At what biaxial strain in the (001) plane does the volume per atom of FeNi2 (I4/mmm) come to 10.855 Å³, to within 0.009 Å³? I looked for it with SevenNet-0, run in SevenNet. Any run would have to use one of 0, +0.8, +1.6 and +2.4 %.

At 0 %, the first result is 10.727 Å³. Right now the value is too low. Since stretching a crystal usually gives it more volume, I moved to +0.8 %. The value there is 10.793 Å³. The linear estimate from the last two runs is about +1.55 %. I used +1.6 %, the closest setting, and got 10.852 Å³. This is close enough to 10.855 Å³. The search ends after three runs.